Calculations with PET-OMat-S, performed with UPET, are used to establish at which biaxial strain in the (0001) plane the in-plane stress of GaAlN2 (P3m1) comes to 11.1 GPa within 1.0 GPa. The settings open to calculation are restricted to -3, -1.5, +1.5 and +3 %.

A first calculation is made at +1.5 %, giving 6.0 GPa.

Because the current result is too low and more stretching needs more tensile stress, the search proceeds to +3 %. The value found there is 11.3 GPa.

Since this falls within the tolerance, the search is complete, two runs having been made.